Worked solution: matching the maximum zone-centre phonon frequency without LO shift of AlN (wurtzite) by choice of biaxial strain in the (0001) plane

The task is to find the biaxial strain in the (0001) plane that brings the maximum zone-centre phonon frequency without LO shift of AlN (wurtzite) to 732 cm⁻¹ within 1 cm⁻¹. I use SevenNet-l3i5 in SevenNet 0.13.0 for each run. The settings available to me are -2.4, -1.6, -0.8 and 0 %, and nothing in between.

The first run, at -0.8 %, gives 736 cm⁻¹. The value is above the target. To learn which direction lowers it, I run a second point at -1.6 % and get 743 cm⁻¹.

I draw a straight line through the last two results. It meets the target near -0.34 %, so I run at 0 %, the closest setting, and get 729 cm⁻¹. Since -0.8 % and 0 % are adjacent settings whose results straddle the target of 732 cm⁻¹, and both fall outside the tolerance, no setting succeeds. I report 0 % as the closest, with 729 cm⁻¹, and an interpolated estimate of about -0.34 %.